At which strain along [001] under uniaxial stress does ZrO2 (P2_1/c) attain a minimum direct gap of 3.98 eV, within a tolerance of 0.02 eV? Calculations with PBEsol in VASP are used to answer this. The set of admissible settings is restricted to -4.5, -3, -1.5 and 0 %.

The first run, at 0 %, gives 3.63 eV.

At the extreme setting used first, the computed value is too low. The remaining settings lie on a single side, and -3 % is taken next. It gives 3.83 eV.

Fitting a straight line to the two most recent runs gives an estimate of about -5.2 %. The nearest setting that can be used is -4.5 %, where the result is 3.99 eV.

The result matches the target within the tolerance, and the workflow stops after three runs.